Our question is at what biaxial strain in the (001) plane the volume per atom of SrFeO2 (P4/mmm) reaches 12.911 Å³, allowing a tolerance of 0.020 Å³. To answer it, we run calculations with PBEsol in Quantum ESPRESSO 7.5. Only 0, +0.8, +1.6 and +2.4 % are available as settings for the runs, and any answer must be chosen from among them.

At 0 %, the starting point of the search, the result is 12.794 Å³. Since the result so far is too low and since stretching a crystal usually gives it more volume, the sensible next step is +1.6 %. Running it gives 13.037 Å³. The last two runs define a straight line that crosses the target at around +0.77 %. At +0.8 %, the closest setting to that, the result is 12.912 Å³. This is close enough to 12.911 Å³ to count as a match, so no further runs are needed. In total we made three runs.